The task is to find the biaxial strain in the (001) plane at which the strain normal to the plane of GeSnO3 (C2/m) reaches 1.897 %, within 0.200 %. Each run is an r2SCAN+D3(BJ) calculation in VASP 6.6.1. Only the settings -1.5, -0.75, +0.75 and +1.5 % are supported for runs.

A first calculation at +1.5 % gives -1.300 %. The current value is too low. Since a crystal that is stretched in a plane usually gets thinner across it, the next run uses -0.75 %, which gives 0.952 %.

Drawing a straight line through the last two results puts the target near -1.69 %. The next run uses -1.5 % and gives 1.981 %. The result matches the target 1.897 % within the tolerance, so no further runs are needed.